This record follows a search through 9 crystals of space group Fm-3m for a transverse speed of sound of 1.14 km/s, within 0.07 km/s. Each candidate is calculated in turn with r2SCAN, using GPAW. Earlier calculations provide the mean nearest-neighbour distance for all candidates. They are collected here.

```
candidate	mean nearest-neighbour distance (Å)
Li6CdCl8	2.596
Li3In	2.884
Rb2NaYCl6	2.850
Rb2PbCl6	2.778
Nb3Ag	2.852
K2PtCl6	2.576
Cs2InAgBr6	2.956
Rh7W	2.712
Cs2PtI6	3.017
```

Earlier results for crystals of space group Fm-3m show that those with a larger mean nearest-neighbour distance mostly have a lower transverse speed of sound. This guides the choice of the next candidate.

The first candidate is Rb2NaYCl6, whose transverse speed of sound comes out at 2.12 km/s. The result lies above the target, so the search moves to a larger mean nearest-neighbour distance. Cs2InAgBr6, at 2.956 Å, gives 1.54 km/s. A straight line through the two latest results meets the target at a mean nearest-neighbour distance of about 3.029 Å, so the next candidate is Cs2PtI6, at 3.017 Å. It yields 1.05 km/s. No candidate was found. Going by the results collected and the rule used to choose candidates, a crystal that meets the target would have a mean nearest-neighbour distance between 2.956 Å and 3.017 Å. None of the candidates still untried falls there. The best result, 1.05 km/s, belongs to Cs2PtI6.